A crystal with the target minimum direct gap among crystals of space group P-3m1 that contain selenium

I looked for a crystal among 12 crystals of space group P-3m1 that contain selenium whose minimum direct gap is 3.94 eV, allowing 0.10 eV either way, using HSE06 in VASP 6.6.1 on one candidate at a time. I used structures relaxed with r2SCAN as input for these calculations. The candidates and their mean atomic masses, which are already known:

```
candidate,mean atomic mass (u)
La2Se3,102.95
SnPb2Se3,128.34
Ca3SeS2,43.89
Pb3SeS2,127.45
Cd3Se2S,87.87
Ge2SnTe2Se,99.69
Sr3SeS2,67.66
Pb3TeSe2,151.19
Ba3SeS2,92.51
Pb3Te2Se,159.30
SrCa2Se3,67.45
MgZn2Se3,65.33
```

Earlier results for crystals of space group P-3m1 that contain selenium show that those with a higher mean atomic mass mostly have a smaller minimum direct gap. I use this to guide the choice. The first run, on Pb3Te2Se, gives 1.09 eV. Too low, so I move to a lower mean atomic mass and pick Cd3Se2S (87.87 u). The result is 1.18 eV. That is too low, so I take a crystal with a lower mean atomic mass: Ca3SeS2, with 43.89 u. It gives 3.96 eV. The result is close enough to 3.94 eV, which makes this the crystal I was after.